**Selecting crystals of four elements by density**

Which of 12 crystals of four elements has a density of 4.958 g/cm³, within 0.200 g/cm³? The density is calculated with MACE-MPA-0 in MACE 0.3.16, one candidate at a time. The mean atomic mass is already known for each candidate:

```
candidate,mean atomic mass (u)
GdYAl2O6 (R32),39.6
AlIn3SbN3 (R3m),66.9
Mn2SbAsO6 (R3m),40.3
TaNb2VN4 (R-3m),59.2
RbMgScN2 (P-4m2),36.5
Ti3Co3Si2Sn (P-62m),55.0
ZrHf2TiO8 (C222),52.0
Cd3Ni2Ag2Sn3 (Pm),102.6
RbAlSiO4 (P6_3),29.2
Cr2Mo2CN3 (P3m1),43.7
Al2In2S3O3 (R3),42.8
Na4OsSN2 (P4/mmm),42.8
```

Earlier results for crystals of four elements show that those with a higher mean atomic mass mostly have a higher density. This trend guides the choice of candidates, and it applies only to crystals of four elements.

Starting with RbAlSiO4, the calculated density is 3.090 g/cm³.

This is too low, so a crystal with a higher mean atomic mass is next: Al2In2S3O3, with 42.8 u. It gives 4.860 g/cm³.

The search stops here, since this crystal meets the target. Total: two runs.